Using PET-OMAD-S in UPET, we calculate the density of 17 crystals of space group P-62m one by one until a value of 6.7 g/cm³, within 0.3 g/cm³, is found.

For all candidates, the mean atomic mass is known in advance, as given in the following table.

| candidate | mean atomic mass (u) |
|---|---|
| K5NaSe3 | 50.60 |
| TiWGe | 101.45 |
| CaCdGe | 75.04 |
| La8Te | 137.65 |
| YGaSn | 92.45 |
| Nb2VN3 | 46.46 |
| LuAgSn | 133.85 |
| Mg6Te3Se2S | 59.89 |
| NaMg5 | 24.09 |
| Ti3P2S3 | 37.72 |
| YGaGe | 77.09 |
| HfMoSi | 100.84 |
| CaAgAs | 74.29 |
| YGaPb | 121.94 |
| CaAuGe | 103.23 |
| Pt2Ge | 154.26 |
| ZrNb2N3 | 53.18 |

Earlier results for crystals of space group P-62m show a tendency for the density to be higher when the mean atomic mass is higher. This is used to guide the selection.

The search begins with CaAuGe. Its density is 8.5 g/cm³.

Since the result is too high, the next candidate should have a lower mean atomic mass. We choose YGaGe, with 77.09 u, and obtain 6.3 g/cm³.

The value falls short of the target, so we turn to a higher mean atomic mass and calculate YGaSn (92.45 u), which yields 6.8 g/cm³.

This crystal matches the target of 6.7 g/cm³ within the tolerance and is the one that was looked for.